For Ru9Mo (P-6m2), we search for the biaxial strain in the (0001) plane that yields a density of 12.044 g/cm³ within 0.010 g/cm³, running PET-OMat-S calculations in UPET. Runs are available at -1.5, -1, -0.5 and 0 % and at no other settings.

The search starts at 0 %, where the result is 11.963 g/cm³. The value so far is too low. Since stretching a crystal usually lowers its density, the search moves to −1 %, which gives 12.136 g/cm³. The two most recent runs define a straight line that meets the target at about −0.47 %. The run at −0.5 %, the nearest available setting, gives 12.049 g/cm³. This is within the tolerance of the target value, so the search ends.